Search over biaxial strain in the (0001) plane for a set maximum zone-centre phonon frequency without LO shift of In2O3 (R-3c)

The maximum zone-centre phonon frequency without LO shift of In2O3 (R-3c) should come to 573.1 cm⁻¹ (tolerance 2.0 cm⁻¹). The biaxial strain in the (0001) plane is varied, and each setting is calculated with PBE in VASP 6.6.1. We can set up runs at -1, 0, +1 and +2 % and at no other setting.

First run at 0 %: 566.2 cm⁻¹. The value is below the target. To learn the direction, +1 % is tried next and gives 554.1 cm⁻¹. Straight-line estimate: -0.6 %. The run at -1 %, nearest to it, yields 578.1 cm⁻¹. Search ends without a match. -1 % and 0 % are adjacent settings, and 573.1 cm⁻¹ falls between their results. Neither is within the tolerance. The nearer one is -1 %, with 578.1 cm⁻¹. Linear interpolation puts the target at about -0.6 %.